## Finding the pressure that gives YCu (CsCl type) a target Fermi velocity

We search for the pressure that sets the Fermi velocity of YCu (CsCl type) to 5.88 ×10⁵ m/s within 0.01 ×10⁵ m/s. Each run uses PBEsol in GPAW 26.7.0. Calculations are available only at 0, 1, 2, 3 and 4 GPa.

We start at 0 GPa. This gives 5.84 ×10⁵ m/s. Starting from the end of the range gives a value that falls short of the target. All remaining settings lie on one side. The next choice is 2 GPa, giving 5.91 ×10⁵ m/s.

The last two runs define a straight line. This line meets the target at about 1.1 GPa. We use 1 GPa, the nearest available setting, and obtain 5.88 ×10⁵ m/s. The target, 5.88 ×10⁵ m/s, is thus met within the tolerance. In total the search took three runs.

A complete list of runs, in order of execution, follows.

<table>
<tr><th>pressure (GPa)</th><th>mean Fermi velocity (×10⁵ m/s)</th></tr>
<tr><td>0</td><td>5.84</td></tr>
<tr><td>2</td><td>5.91</td></tr>
<tr><td>1</td><td>5.88</td></tr>
</table>